The search covers 13 crystals that contain zirconium. The goal is a formation energy of -3.4024 eV/atom within 0.1000 eV/atom, calculated for each candidate in turn with r2SCAN in GPAW. The following table shows, for each candidate, the mean nearest-neighbour distance that earlier calculations report.

| candidate | structure | mean nearest-neighbour distance (Å) |
|---|---|---|
| ZrHfTi2Se8 | C222 | 2.5707 |
| ZrTi3Si4Ge4 | C2 | 2.5816 |
| ZrTiN2 | P-6m2 | 2.1928 |
| Sr3Zr2PbO9 | P4/mmm | 2.2464 |
| ZrMoSiGe | Pmmm | 2.6678 |
| ZrNbC2 | P4/mmm | 2.2873 |
| ZrHfTiO6 | P3m1 | 2.1150 |
| Zr3W2N5 | P-6m2 | 2.2082 |
| ZrZnCu2Se3S | P1 | 2.3657 |
| Ba2ZrSnO6 | P4/mmm | 2.2427 |
| ZrS2 | I4_1/amd | 2.5411 |
| Ba2ZrHfO6 | P4/mmm | 2.2678 |
| ZrCu | CsCl type | 2.8186 |

Earlier results for crystals that contain zirconium show that a larger mean nearest-neighbour distance mostly goes with a higher formation energy. We use this to choose the next candidate.

The search begins with ZrCu. The calculation yields a formation energy of -0.1023 eV/atom. That is too high, so the next candidate has a smaller mean nearest-neighbour distance: Ba2ZrSnO6, with 2.2427 Å. It gives -3.0347 eV/atom. Joining the last two results by a straight line, you expect the target at a mean nearest-neighbour distance of about 2.1705 Å. You pick ZrTiN2, at 2.1928 Å, and get -1.7976 eV/atom. The rule of thumb fails for ZrTiN2, whose result lies further from the target. Other factors besides the mean nearest-neighbour distance matter, and the search continues. Since the value exceeds the target, ZrHfTiO6 comes next, with a smaller mean nearest-neighbour distance of 2.1150 Å. It gives -3.4691 eV/atom. That matches the target of -3.4024 eV/atom, and the search ends after four runs.